For Ti3PtSi4 (Pm), where does the density hit 6.29 g/cm³, to within 0.01 g/cm³, as we vary the biaxial strain in the (001) plane? We find out with PBE in CP2K. Keep in mind, though, that runs are possible at -1.5, 0, +1.5 and +3 % and nowhere in between.

First we try 0 %. That gives 6.25 g/cm³.

The value so far is too low, and since stretching a crystal usually lowers its density, the next setting to try is -1.5 %, which gives 6.29 g/cm³. So we have hit the target of 6.29 g/cm³ within the tolerance, and it took two runs in total.